This section follows a search for the biaxial strain in the (100) plane that brings the density of BaSn2PbO6 (Amm2) to 8.59 g/cm³, with a tolerance of 0.02 g/cm³, based on r2SCAN runs in GPAW. Runs are available at -4.5, -3, -1.5 and 0 % and at no other settings, which means the setting in question can only be one of these.

Starting at 0 %, the calculation gives 8.11 g/cm³. It is known that stretching a crystal usually lowers its density. With the current value too low, this pointed the search toward −3 %, and the run there gave 8.44 g/cm³. From a straight line through the last two runs, the target should be reached at about −4.4 %. The next run is therefore made at −4.5 %, the nearest setting available, and gives 8.60 g/cm³. This satisfies the tolerance, and the search is complete.